# A target bulk modulus among crystals that contain boron

Which of the 11 crystals that contain boron has a bulk modulus of 77.2 GPa, within 4.0 GPa? We calculate the bulk modulus of one candidate after another with PET-OMat-S in UPET 0.3.1.

The following table gives the formation energy of every candidate, as found in earlier calculations.

```
candidate         formation energy (eV/atom)
Hf4BS2N (P-3m1)                      -1.3796
Al2BAsP2 (I-4m2)                     -0.2543
AlBSbAs (Pm)                          0.1846
BaSiBH (P3m1)                        -0.1149
AlGaIn2BSb5 (C2)                      0.0593
Mn2InB2 (Cmmm)                       -0.1897
AlInB4P3N3 (Cm)                      -0.2296
Sc2AlBP4 (Cm)                        -0.5117
Ga3InBBi5 (R3m)                       0.2911
TbCoAgB2 (I-4m2)                     -0.0626
NiB (Cmcm)                           -0.2169
```

Among crystals that contain boron, a higher formation energy has mostly gone together with a lower bulk modulus in earlier results. This trend, which we apply only within crystals that contain boron, guides our choice.

The first candidate is AlGaIn2BSb5, whose bulk modulus comes out at 47.4 GPa. The value is too low. A lower formation energy should help, so we take BaSiBH, whose formation energy is -0.1149 eV/atom, and obtain 58.0 GPa. A straight line through the last two results puts the target at a formation energy of about -0.4304 eV/atom. Of the candidates left, Sc2AlBP4 comes nearest with -0.5117 eV/atom, and it gives 75.0 GPa. This is the crystal we were looking for, so the search ends here after three runs.